We look for the biaxial strain in the (001) plane that gives VW3 (Cmmm) a density of 16.49 g/cm³, to within 0.02 g/cm³. Each run is a PBEsol calculation in VASP. The choice of settings is fixed. Calculations can be done at -1, -0.5, 0, +0.5 and +1 %, and at no other values.

Run one is at +1 %. It yields 16.43 g/cm³. Here the result is too low. It is known that stretching a crystal usually lowers its density. Following this, we try 0 %. It yields 16.60 g/cm³. By a straight line through the last two points, the target lies at about +0.65 %. The run at +0.5 %, the nearest setting, gives 16.52 g/cm³. The search ends without a match. Settings +0.5 % and +1 % are neighbours, and 16.49 g/cm³ falls between their results. Both miss the tolerance. Of the two, +0.5 % comes closest at 16.52 g/cm³. Linear interpolation puts the target near +0.67 %.

The table below lists every run described above, in the order in which it was made.

```
strain (%)  density (g/cm³)
1                     16.43
0                     16.60
0.5                   16.52
```